Screening crystals that contain calcium for a target longitudinal speed of sound

The longitudinal speed of sound of 14 crystals that contain calcium is to be calculated with LDA in CP2K, one candidate at a time, until one meets 4.65 km/s within 0.10 km/s.

For each candidate, the volume per atom has already been calculated, and these values are collected in the following table.

| candidate | volume per atom (Å³) |
|---|---|
| Ca3AsBr3 (Pm-3m) | 27.9 |
| CaIn2O4 (spinel) | 14.0 |
| CaScSiH (P-6m2) | 17.9 |
| Ca3AsI3 (Pm-3m) | 32.1 |
| CaCd (CsCl type) | 25.8 |
| Ca2CdSb (Amm2) | 27.8 |
| Rb2Ca2SbAs (P4mm) | 35.4 |
| Ca4Te3Se (Pm-3m) | 28.9 |
| CaSn3 (Cu3Au type) | 25.1 |
| Ca6Ge2SO (C2/m) | 23.3 |
| Ca2TeSe (P4/mmm) | 27.5 |
| Ca3Al (Fm-3m) | 29.5 |
| Ca3SbCl3 (Pm-3m) | 28.0 |
| Ca3PCl3 (Pm-3m) | 24.7 |

Previous results for crystals that contain calcium suggest that their longitudinal speed of sound mostly falls as the volume per atom rises, being lower where the volume per atom is larger. This relation guided which candidates were tried.

The search starts with CaIn2O4, for which the longitudinal speed of sound is 5.83 km/s.

This is too high, so a crystal with a larger volume per atom comes next: CaScSiH, whose volume per atom is 17.9 Å³. It gives 6.27 km/s.

The result for CaScSiH runs against the rule of thumb and away from the target, indicating that the volume per atom does not fully determine it. The search proceeds. To bring the result down, we choose a crystal with a larger volume per atom, Ca2TeSe at 27.5 Å³, which gives 4.65 km/s.

The search thus ends with this crystal as the one that was sought.